The volume per atom of Al7Ni5Pt2 (P2/m) as a function of share of Ni replaced by Co: locating the target

This part of the work searches over share of Ni replaced by Co for Al7Ni5Pt2 (P2/m) until its volume per atom matches 12.458 Å³ to within 0.007 Å³, using r2SCAN calculations in VASP 6.6.1. Only 0, 20, 60, 80 and 100 % are open to us as settings for the runs.

First up is the run at 20 %, which gives 12.481 Å³. Too high so far. To see which way the value moves, we ran a second point at 0 % and got 12.508 Å³. The value moved away from the target, so the next run is on the other side, at 60 %, giving 12.463 Å³. That is within the tolerance, so the search ends here after three runs.